Using CP2K 2026.2 with PBE, we search for the strain along [111] under uniaxial stress that gives InAs (zinc blende) a volume per atom of 30.03 Å³, accepting any result within 0.02 Å³ of this value. Runs are available at -0.75, 0, +0.75 and +1.5 % and at no other setting.

We begin at 0 %, where the calculation yields 29.78 Å³. As the current result is too low and stretching a crystal usually gives it more volume, the search continues on the side this indicates, with +0.75 %. That run gives 29.90 Å³. The linear estimate from the last two runs places the target at roughly +1.56 %, so the next run is made at +1.5 %, the nearest setting available. It gives 30.03 Å³. Since this falls inside the tolerance, the search ends, after three runs in total.

For reference, all runs are summarized below in the order in which they were made.

```json
[
  {"strain (%)": 0, "volume per atom (Å³)": 29.78},
  {"strain (%)": 0.75, "volume per atom (Å³)": 29.90},
  {"strain (%)": 1.5, "volume per atom (Å³)": 30.03}
]
```